**Search among single layers for a target ionisation energy**

Which of 10 single layers has an ionisation energy of 5.896 eV, within 0.100 eV? Candidates are calculated one at a time with r2SCAN in VASP 6.6.1. Structure relaxation had been done separately with PBE+D3(BJ). For each candidate, the band gap has been calculated before. These values are summarised in the table that follows.

| candidate | band gap (eV) |
|---|---|
| Ga4Te2SeS | 1.8 |
| GeS2 | 1.9 |
| Hf2TiSe6 | 0.2 |
| ZrP2H2O6 | 4.9 |
| MgCdCl4 | 4.9 |
| ZrTiN2Cl2 | 1.5 |
| CdI2 | 2.9 |
| ZrSe2 | 0.7 |
| TeO2 | 2.9 |
| MgAl2H8 | 5.4 |

Earlier results for single layers show that those with a larger band gap mostly have a higher ionisation energy. This guides the choice among the candidates.

Candidate 1 is ZrP2H2O6. Its ionisation energy is 6.872 eV. Since the value is too high, TeO2 is taken next for its smaller band gap of 2.9 eV. The result is 6.234 eV. The last two results, joined by a straight line, point to a band gap of about 1.8 eV. Ga4Te2SeS is nearest among those left (1.8 eV) and gives 5.771 eV. Drawing a straight line through the last two results gives a band gap near 2.1 eV. GeS2, with a band gap of 1.9 eV, is the nearest candidate left and yields 5.878 eV. The crystal therefore meets the target. No further candidates were examined.